For SrMgHfTiO6 (F-43m), the pressure is adjusted until the mean nearest-neighbour distance comes to 2.1349 Å, within 0.0010 Å. The mean nearest-neighbour distance is calculated with SevenNet-0 in SevenNet 0.13.0. Runs are available only at 0, 2, 4 and 8 GPa.

Run one is at 2 GPa and gives 2.1275 Å.

The last result was too low. The next setting was chosen on the side indicated by a known effect. That effect is that pressure usually brings the atoms closer together. With 0 GPa, the value is 2.1355 Å.

The search finished after two runs. The last result is within the tolerance.

Between the runs, interpolation gives about 0.15 GPa for exactly 2.1349 Å.